# Controlling the minimum direct gap of SiGeN2O (P2_1) with the biaxial strain in the (100) plane: a worked exercise

We want the biaxial strain in the (100) plane at which SiGeN2O (P2_1) has a minimum direct gap of 4.00 eV. A deviation of up to 0.02 eV is acceptable. The calculations use PBE in CP2K 2026.2. The crystal structures were relaxed beforehand with PBEsol. Runs are possible only at the settings -1, 0, +1 and +2 %.

At +1 %, the calculation gives 3.70 eV. We are below the target. To find the direction, we make a second run at 0 %. It yields 3.85 eV.

From the last two points, a straight line predicts the target at roughly -1.0 %. We choose -1 %, which is closest. The result is 3.99 eV. The tolerance is met. The search took three runs.